The question is which of 12 crystals of four elements has an effective electron mass of 0.770 mₑ, within 0.040 mₑ. The effective electron mass is calculated with MS2 in GPAW, one candidate after the other. Structure relaxation was done with rev-vdW-DF2 prior to the calculations listed here. Below is the band gap for each candidate. These values come from earlier calculations.

| candidate | structure | band gap (eV) |
|---|---|---|
| ZnSnSeS | R3m | 0.94 |
| Ge4TeSe2S | Pm | 0.61 |
| WMoTe2Se2 | P3m1 | 0.63 |
| AlB3SbN3 | Imm2 | 0.82 |
| Sn4AsClF4 | Cm | 0.50 |
| MgSi2GeO6 | R3 | 3.24 |
| AlB3PN3 | Imm2 | 1.47 |
| Ge5Sn3TeSe7 | Pm | 0.61 |
| ScGe2SbS5 | P3m1 | 0.81 |
| GeSnSeS | Pm | 0.63 |
| MgGeSn2O4 | Cm | 1.01 |
| GeSnTeSe | Pm | 0.31 |

The choice follows a trend seen in earlier results for crystals of four elements. When the band gap is larger, the effective electron mass is mostly larger too.

First we calculate WMoTe2Se2. The effective electron mass is 0.541 mₑ. This falls short. The next candidate, MgGeSn2O4, has a larger band gap of 1.01 eV. Its result is 1.439 mₑ. By a straight line through the last two points, the target lies at a band gap near 0.73 eV. We pick ScGe2SbS5, with 0.81 eV. It gives 0.756 mₑ. The search is complete. This is the crystal it was looking for.